# Crystals that contain selenium screened by maximum zone-centre phonon frequency without LO shift

This search looked for a crystal among 11 crystals that contain selenium whose maximum zone-centre phonon frequency without LO shift came to 140 cm⁻¹ within 5 cm⁻¹, calculating each candidate in turn with PBEsol in VASP. Before the search, the mean nearest-neighbour distance of each candidate was known from earlier calculations. The values were these.

<table>
<tr><th>candidate</th><th>structure</th><th>mean nearest-neighbour distance (Å)</th></tr>
<tr><td>AgAuSe</td><td>Cmcm</td><td>2.5380</td></tr>
<tr><td>Ag2SeBr6</td><td>Fm-3m</td><td>2.7392</td></tr>
<tr><td>Cd2HgSeS2</td><td>P3m1</td><td>2.5497</td></tr>
<tr><td>SrAg2Se2</td><td>P-3m1</td><td>2.7768</td></tr>
<tr><td>HfPt2TeSe5</td><td>Cm</td><td>2.5428</td></tr>
<tr><td>Na3LuCdSe4</td><td>P-43m</td><td>2.7205</td></tr>
<tr><td>NaHfCu3Se4</td><td>P-43m</td><td>2.5038</td></tr>
<tr><td>ZnCdSe2</td><td>P6_3mc</td><td>2.4936</td></tr>
<tr><td>Zn3Te2Se</td><td>Imm2</td><td>2.5077</td></tr>
<tr><td>Ti2SeS</td><td>P-6m2</td><td>2.4844</td></tr>
<tr><td>Sn4PbSe5</td><td>I4/mmm</td><td>2.9674</td></tr>
</table>

In earlier results for crystals that contain selenium, those with a larger mean nearest-neighbour distance had mostly shown a lower maximum zone-centre phonon frequency without LO shift. The candidates were selected on this basis. The first candidate, Zn3Te2Se, gave a maximum zone-centre phonon frequency without LO shift of 215 cm⁻¹. This was too high, so a crystal with a larger mean nearest-neighbour distance came next: Ag2SeBr6, with 2.7392 Å. It gave 237 cm⁻¹. Contrary to the rule of thumb, Ag2SeBr6 gave a result further from the target. The mean nearest-neighbour distance evidently did not decide everything, and the search continued. Since the value was above the target, the search moved to a larger mean nearest-neighbour distance with Sn4PbSe5, at 2.9674 Å, which gave 143 cm⁻¹. This crystal met the tolerance, and the search stopped after three runs.